Here the search runs over 10 films with (11-20) faces. The aim is a surface energy of 2.53 J/m², within 0.09 J/m², and each candidate is calculated separately with PET-MAD-S 1.6 in UPET 0.3.1.

We begin from the mean nearest-neighbour distance of the candidates, available from earlier calculations and listed below.

<table>
<tr><th>candidate</th><th>crystal structure</th><th>film</th><th>mean nearest-neighbour distance (Å)</th></tr>
<tr><td>TiNbAlC(11-20)</td><td>P6_3mc</td><td>6.2 Å</td><td>2.22</td></tr>
<tr><td>AlGaAu(11-20)</td><td>R-3m</td><td>4.3 Å</td><td>2.60</td></tr>
<tr><td>LiBiO3(11-20)</td><td>R-3c</td><td>5.5 Å</td><td>1.98</td></tr>
<tr><td>Nb2BP(11-20)</td><td>P6_3/mmc</td><td>6.7 Å</td><td>2.29</td></tr>
<tr><td>Al3GaO6(11-20)</td><td>R-3</td><td>4.8 Å</td><td>1.75</td></tr>
<tr><td>Zr2S(11-20)</td><td>CdI2 type</td><td>7.0 Å</td><td>2.53</td></tr>
<tr><td>ZnSiN2(11-20)</td><td>P3m1</td><td>13.8 Å</td><td>1.76</td></tr>
<tr><td>Al2GaSb3(11-20)</td><td>P3m1</td><td>4.4 Å</td><td>2.61</td></tr>
<tr><td>Hg2TeSe(11-20)</td><td>R3m</td><td>4.5 Å</td><td>2.65</td></tr>
<tr><td>Bi(11-20)</td><td>R-3m</td><td>13.7 Å</td><td>3.03</td></tr>
</table>

The choice is guided by what earlier results show for films with (11-20) faces: a larger mean nearest-neighbour distance usually comes with a lower surface energy.

The search starts with Nb2BP(11-20). Its surface energy is 3.00 J/m². This is too high, so the next candidate should have a larger mean nearest-neighbour distance: AlGaAu(11-20), with a mean nearest-neighbour distance of 2.60 Å. It gives 1.06 J/m². The value falls short, so we pick Zr2S(11-20), whose mean nearest-neighbour distance is smaller at 2.53 Å. It yields 1.80 J/m². The search therefore finishes without finding the crystal it was meant to find. From the values obtained and the rule behind the choice of candidates, one expects that crystal to have a mean nearest-neighbour distance in the range from 2.29 Å to 2.53 Å. The candidates still untried all lie outside this range. The closest value seen so far is 3.00 J/m², obtained for Nb2BP(11-20).